Which of 13 crystals of space group P-3m1 has a maximum zone-centre phonon frequency without LO shift of 260.98 cm⁻¹, within 20.00 cm⁻¹? We calculate the maximum zone-centre phonon frequency without LO shift one candidate at a time with MACE-MPA-0 in MACE. The table below lists the bulk modulus of each candidate from earlier calculations.

```
candidate  bulk modulus (GPa)
Ti2CrN3                243.47
In3Te2S                 31.77
Cu2Pt3                 156.72
Mg2PbS3                 64.52
NbMnP2                 147.93
Zr2HfN3                258.59
Pb3SeS2                 47.41
Hf4Al2CO               138.91
Zr2HfCN2               259.88
Ti3C2N                 281.41
YInCu2O4               112.80
TiTa2Ru3               213.00
NaLiNi4O6              135.46
```

We choose candidates using a trend from earlier results for crystals of space group P-3m1: where the bulk modulus is higher, the maximum zone-centre phonon frequency without LO shift is mostly higher. First comes YInCu2O4, with a result of 672.05 cm⁻¹. Since the value is too high, we try In3Te2S, which has a lower bulk modulus (31.77 GPa). It gives 109.03 cm⁻¹. A straight line through the last two results puts the target at a bulk modulus of about 53.64 GPa. Of the crystals left, Pb3SeS2 comes nearest, with 47.41 GPa. It gives 253.37 cm⁻¹. This is the crystal we look for, and no further candidates are needed.